Here the goal is a band gap of 0.717 eV for Al4Te2SeS (P3m1), to within 0.030 eV, by adjusting the pressure. I did the calculations with PBE+D3(BJ) in VASP. Runs are only possible at 0, 2, 4 and 8 GPa, so I'll stick to those.

My first run was at 0 GPa, which gives 0.928 eV.

With the first run placed at one end of the range of settings and its result too high, all remaining candidates lie on a single side. Among them, 4 GPa comes next, and it gives 0.562 eV.

The straight line through the last two results hits the target around 2.3 GPa. The closest setting is 2 GPa, and that gives 0.703 eV.

Since this is within the tolerance, I ended the search here.